Objective: find the biaxial strain in the (100) plane at which the density of CoNi2RuSi8 (P4mm) reaches 5.305 g/cm³ within 0.010 g/cm³. Each run is a PET-OMat-S calculation in UPET. Runs are available only at the following settings: -4.5, -3, -1.5 and 0 %.

The initial calculation at 0 % yields 5.092 g/cm³. Because stretching a crystal usually lowers its density, and the value obtained so far is too low, the search moves to −3 %. This run gives 5.231 g/cm³. From a linear estimate the target lies at about −4.6 %. At −4.5 %, the nearest available setting, the value is 5.309 g/cm³. This meets the target within the tolerance, which concludes the search.